The target is a maximum zone-centre phonon frequency without LO shift of 543.6 cm⁻¹ for SiGe (P6_3mc), with a tolerance of 3.0 cm⁻¹. The biaxial strain in the (0001) plane is varied, and each setting is calculated with Tersoff in LAMMPS. Only the values -4.5, -3, -1.5 and 0 % can be sampled in the calculations.

The first run, at 0 %, gives 506.2 cm⁻¹. Run one used the outermost setting, and the value came out too low. The remaining settings are all on one side. The search moved to -1.5 %. This run gave 525.9 cm⁻¹. A straight line through the last two runs reaches the target at about -2.8 %. The nearest available setting is -3 %, which gives 544.2 cm⁻¹. The value is within the tolerance. No further runs are needed. The search took three runs.